The aim is a density of 10.860 g/cm³ for La3GdPt4Bi4 (P-43m), within 0.005 g/cm³, and the strain along [001] under uniaxial stress needed for it is determined by calculation (PBE, the unnamed code). The choice of setting is confined to -0.75, 0, +0.75 and +1.5 %, as runs cannot be performed anywhere else.

A first run was made at 0 %, giving 10.932 g/cm³. It is known that stretching a crystal usually lowers its density. As the current value is too high, +1.5 % is chosen for the next run, and a value of 10.858 g/cm³ is obtained. As the target is reached within the tolerance, the search is stopped. Two runs were made in all. The setting that would give exactly 10.860 g/cm³ is estimated at about +1.459 % by interpolation between the runs.